**Biaxial strain in the (0001) plane as a handle on the mean nearest-neighbour distance of Ga2AsP (P3m1)**

Task: find the biaxial strain in the (0001) plane at which the mean nearest-neighbour distance of Ga2AsP (P3m1) reaches 2.402 Å, within 0.001 Å. Each trial is a PBEsol calculation in VASP. For this exercise, the available settings are limited to 0, +1.5, +3 and +4.5 %.

A first calculation at 0 % yields 2.382 Å. So far the result is too low, and it is known that stretching a crystal usually moves its atoms apart. The search therefore continues with +1.5 % and obtains 2.395 Å.

Drawing a straight line through the last two results gives an estimate of about +2.3 %. We run at +3 %, the nearest available setting, and get 2.403 Å. The target of 2.402 Å is now met within the tolerance, and the search is complete.